Task: find the biaxial strain in the (010) plane that gave GaAlN2 (Pm) an in-plane stress of −5.4 GPa, to within 1.0 GPa. The calculations were done with PET-MAD-S 1.6 in UPET. The available settings were -2.4, -1.2, +1.2 and +2.4 %, and no calculations were made between or beyond them.

The first run, at −2.4 %, gave −9.7 GPa.

Given a value that was too low, and given that more stretching needs more tensile stress, the search moved to −1.2 %. The calculation returned −4.8 GPa.

The result was close enough to −5.4 GPa, within the tolerance, and the search stopped here.